**On the thickness of a film with (100) faces required for a given surface energy of MnCoB2 (Pmn2_1)**

This section seeks the thickness of a film with (100) faces that brings the surface energy of MnCoB2 (Pmn2_1) to 2.494 J/m² within 0.010 J/m², using a series of SevenNet-0 calculations in SevenNet. The set of settings at which calculations were possible is limited to 4.5, 6, 7.5 and 9 Å.

A first run is made at 6 Å, giving 2.599 J/m². Being too high, the first value calls for a second run, since the appropriate direction cannot be inferred from one result. At 9 Å, the value is 2.495 J/m². The target is thus reached within the tolerance, and the search ends here.